# Density of CdO (rock salt) as a function of biaxial strain in the (001) plane

For CdO (rock salt), we look for the biaxial strain in the (001) plane at which the density equals 8.18 g/cm³ within a tolerance of 0.02 g/cm³. The answer is found by running revTPSS calculations in VASP at several settings. The settings available for runs are -2, -1, 0, +1 and +2 %, and each run uses exactly one of them.

The first run, at 0 %, gives 8.06 g/cm³. The value so far was too low, and since stretching a crystal usually lowers its density, the search moved to -2 %, which gave 8.23 g/cm³. A linear estimate from the last two runs places the target near -1.4 %, so the next run is made at the nearest available setting, -1 %. It yields 8.15 g/cm³. Between the neighbouring settings -2 % and -1 % the result passes the target of 8.18 g/cm³, but neither of them lands within the tolerance, and no setting satisfies the search. The nearest result belongs to -1 %, with 8.15 g/cm³. Interpolating linearly between the two gives an estimate of about -1.4 %.